# A search over the biaxial strain in the (10-10) plane for a chosen volume per atom of Ga2InSbAs2 (P3m1)

At which biaxial strain in the (10-10) plane does the volume per atom of Ga2InSbAs2 (P3m1) reach 25.696 Å³, within 0.060 Å³? We answer this with a series of LDA calculations in VASP. Because the runs could be performed only at -1, 0, +1 and +2 %, the search for the wanted value is restricted to these settings.

The first run, at 0 %, gives 25.822 Å³. The value so far was too high. Because stretching a crystal usually gives it more volume, the next run used -1 %, which gave 25.502 Å³. Neither -1 % nor 0 % meets the target within the tolerance, even though these neighbouring settings give results on either side of 25.696 Å³. The smaller deviation belongs to 0 %, which gives 25.822 Å³, while a straight line between the two results reaches the target near -0.4 %.